Which of 11 crystals that contain magnesium has a Young's modulus of 277.74 GPa, within 10.00 GPa? We calculate the Young's modulus one candidate at a time with LDA in SIESTA.

Earlier calculations give the mean nearest-neighbour distance of each candidate:

```json
[
  {"candidate": "Mg2CdBi2 (P-3m1)", "mean nearest-neighbour distance (Å)": 2.964},
  {"candidate": "MgCdHgSe3 (P3m1)", "mean nearest-neighbour distance (Å)": 2.593},
  {"candidate": "MgO (rock salt)", "mean nearest-neighbour distance (Å)": 2.093},
  {"candidate": "Mg2TeS (Cm)", "mean nearest-neighbour distance (Å)": 2.533},
  {"candidate": "MgCl2 (Pnnm)", "mean nearest-neighbour distance (Å)": 2.467},
  {"candidate": "Mg2SiGeO6 (C2/m)", "mean nearest-neighbour distance (Å)": 1.870},
  {"candidate": "MgHg2S3 (P3m1)", "mean nearest-neighbour distance (Å)": 2.489},
  {"candidate": "MgCu2SiS4 (I-42m)", "mean nearest-neighbour distance (Å)": 2.214},
  {"candidate": "MgHg2AsP (P3m1)", "mean nearest-neighbour distance (Å)": 2.683},
  {"candidate": "MgCdS2 (I-42d)", "mean nearest-neighbour distance (Å)": 2.443},
  {"candidate": "Mg8Si3Ge (Pm-3m)", "mean nearest-neighbour distance (Å)": 2.730}
]
```

For crystals that contain magnesium, a lower Young's modulus has mostly been found together with a larger mean nearest-neighbour distance, and the selection relies on this.

The search begins with MgCu2SiS4. Its calculated Young's modulus is 79.63 GPa. Since the value lies below the target, we choose Mg2SiGeO6, a crystal with a smaller mean nearest-neighbour distance (1.870 Å). It returns 277.90 GPa. The search concludes with this crystal, which matches the target.